The goal here is to find, among 12 crystals of three elements, a crystal with a minimum direct gap of 3.217 eV, within 0.100 eV. Each candidate is calculated separately with r2SCAN+D3(BJ) in VASP. The following table shows the known mean atomic mass of each candidate.

\begin{tabular}{lrr}
\hline
candidate & structure & mean atomic mass (u) \\
\hline
AlB5N6 & P-6m2 & 13.8 \\
MoTeSe & P-6m2 & 100.8 \\
MgZnO2 & P-6m2 & 30.4 \\
LaAlS3 & cubic perovskite & 52.4 \\
Ga2SbAs & P-4m2 & 84.0 \\
SnPbP2 & R3m & 97.0 \\
Al3SbAs2 & P3m1 & 58.8 \\
ZnGa2S4 & R-3m & 47.6 \\
InPS4 & I222 & 45.7 \\
MoH3F3 & R3m & 22.3 \\
ZnSn5O6 & Pm & 62.9 \\
AlB3N4 & P-6m2 & 14.4 \\
\hline
\end{tabular}

In earlier results for crystals of three elements, the mean atomic mass and the minimum direct gap mostly move in opposite directions, so a higher mean atomic mass points to a smaller minimum direct gap. This guides the choice. A first calculation for Al3SbAs2 gives 0.833 eV. The value falls short of the target, so we go to a lower mean atomic mass. For AlB5N6 (mean atomic mass 13.8 u), the result is 3.212 eV. The search ends here, as this crystal matches what we were looking for.